The lattice parameter b of Ti3WO8 (P2/m) was calculated with SIESTA at the PBEsol level for several values of the pressure, until a value of 2.9043 Å was reached within 0.0010 Å. No runs are possible at settings other than 0, 2.5, 5 and 7.5 GPa.

The search was started at 5 GPa, where 2.8958 Å was found. The value obtained so far was too low. Since pressure usually shortens the lattice parameters, the search moved to 2.5 GPa, which gave 2.9037 Å. This result agrees with the target within the tolerance, so that no further runs were required.